**Screening crystals of space group P4/mmm for a target Fermi velocity**

This search covers 13 crystals of space group P4/mmm. The aim is a Fermi velocity of 10.29 ×10⁵ m/s, within 0.30 ×10⁵ m/s, calculated with rev-vdW-DF2 in CP2K, one crystal after another. Before these calculations, another method, PBEsol, relaxes the crystal structures. Known beforehand for all candidates, the mean atomic mass is:

| candidate | mean atomic mass (u) |
|---|---|
| TiAl2Cu | 41.34 |
| Al2Ru | 51.68 |
| HfNbN2 | 74.85 |
| CuAu3 | 163.61 |
| HfTiN2 | 63.59 |
| ZnCd2Pt | 121.32 |
| Al2Rh | 52.29 |
| HfCo2Si | 81.11 |
| TaNbC2 | 74.47 |
| Al2Pt | 83.01 |
| ZrHfN2 | 74.43 |
| Ti2ZnPd | 66.88 |
| Al2Ir | 82.06 |

The choice follows a trend from earlier results: in crystals of space group P4/mmm, the mean atomic mass and Fermi velocity mostly rise together, so a higher mean atomic mass points to a higher Fermi velocity. We begin the search at Al2Ir, which yields 8.94 ×10⁵ m/s. The result lies below the target. Next is Al2Pt, whose mean atomic mass is higher (83.01 u), and it yields 7.96 ×10⁵ m/s. The result for Al2Pt moves away from the target, against the rule of thumb. So the mean atomic mass is not all that counts, and we continue. We need a higher value and turn to ZnCd2Pt, with a higher mean atomic mass of 121.32 u. It returns 9.71 ×10⁵ m/s. Too low. We pick CuAu3 with a higher mean atomic mass of 163.61 u and obtain 10.14 ×10⁵ m/s. That matches 10.29 ×10⁵ m/s, and the search ends with this crystal after four runs.